# Tuning the density of Na2MnZnSb2 (P-4m2) by biaxial strain in the (001) plane

The task is to find the biaxial strain in the (001) plane that brings the density of Na2MnZnSb2 (P-4m2) to 4.49 g/cm³ within 0.01 g/cm³. To this end, calculations were performed with SevenNet-0 in SevenNet. Only the settings 0, +1, +2 and +3 % are open to calculation in the present work.

The initial run was made at 0 % and produced 4.52 g/cm³.

The value obtained so far is too high. Since stretching a crystal usually lowers its density, the next run was made at +1 %, which gives 4.49 g/cm³.

The search is therefore complete, having required two runs in total.